To see at which share of Ge replaced by Sn GeC (single layer) attains a lattice parameter a of 3.5016 Å, within 0.0200 Å, we run a sequence of calculations with PBE+D3(BJ) in CP2K 2026.2. We should keep in mind that runs can only be made at the following settings: 0, 25, 50, 75 and 100 %.

The first calculation is done at 25 %. It gives 3.3307 Å. The result lies below the target, and one run alone does not tell us the direction. At 50 % we get 3.4168 Å. From a linear estimate based on the last two runs, the target should lie near 75 %. The run at 75 %, as close as the settings allow, gives 3.5084 Å. This result is within the tolerance, so the search is finished.